Which of 9 crystals of four elements has an elastic constant C11 of 79.2 GPa, within 7.0 GPa? The elastic constant C11 was calculated for one candidate at a time with SevenNet-0 in SevenNet 0.13.0.

The following table lists the volume per atom of each candidate, taken from earlier calculations.

| candidate | structure | volume per atom (Å³) |
|---|---|---|
| Sc2Al2SiC2 | R3m | 16.061 |
| ZrSnPb2O6 | P4/mmm | 14.477 |
| CdSiSbN | P3m1 | 20.999 |
| TiNiWMo | F-43m | 14.627 |
| HfCoPtSi2 | I-4m2 | 14.779 |
| Zn3HgSe2S2 | P3m1 | 23.602 |
| ScGa2InO6 | R3 | 11.272 |
| HfNbIn2Si2 | P-3m1 | 19.003 |
| Mg4HfGeO8 | P3m1 | 11.997 |

Earlier results for crystals of four elements show that those with a larger volume per atom mostly have a lower elastic constant C11. This tendency guides the choice of the next candidate.

The search begins with ZrSnPb2O6, which gives 251.2 GPa. To lower the result, a candidate with a larger volume per atom is needed. Zn3HgSe2S2, at 23.602 Å³, gives 82.6 GPa. Since the value is within the tolerance, this crystal is identified as the one sought, and no further candidates need to be examined.